A search was made among 10 crystals that contain zinc for a band gap of 3.1 eV, within 0.1 eV, with each candidate calculated in turn using B3LYP in VASP. The calculations used structures that had previously been relaxed with PBE.

Values of the mean atomic mass, already known for every candidate, are given in the table below.

\begin{tabular}{lr}
\hline
candidate & mean atomic mass (u) \\
\hline
ZnCdTeSe (Pmm2) & 96.1 \\
ZnCdO2 (R3m) & 52.4 \\
Zn4CdTe5 (I-4m2) & 101.2 \\
ZnO (zinc blende) & 40.7 \\
MgZnO2 (P-4m2) & 30.4 \\
ZnPbS2 (P3m1) & 84.2 \\
Mg2Zn3CdO6 (C2) & 37.8 \\
ZnSiN2 (P3m1) & 30.4 \\
ZnGeN2 (P3m1) & 41.5 \\
MgZnF4 (Cmmm) & 27.6 \\
\hline
\end{tabular}

In earlier results for crystals that contain zinc, crystals whose mean atomic mass was higher mostly had a smaller band gap. Candidates were chosen with this in mind.

The search began with MgZnO2, which gave a band gap of 4.0 eV. To lower the result, a candidate with a higher mean atomic mass was selected, namely ZnO (40.7 u). It gave 2.7 eV. A straight line through the last two results put the target at a mean atomic mass of about 37.5 u. Of the candidates left, Mg2Zn3CdO6 came nearest, at 37.8 u, and it gave 3.1 eV. The target was met by Mg2Zn3CdO6, with a value of 3.1 eV, after three runs.